Problem: at which biaxial strain in the (100) plane does the strain normal to the plane of SnO (P4/nmm) reach −1.477 %, within 0.200 %? Calculations with LDA in CP2K 2026.2 answer this. Only the following settings are available: -1.6, -0.8, +0.8 and +1.6 %.

At +0.8 %, the first run gives −0.749 %.

The value so far is too high. Since a crystal that is stretched in a plane usually gets thinner across it, the next setting is +1.6 %, which gives −1.546 %. That result is close enough to the target of −1.477 %, and the search stops after two runs.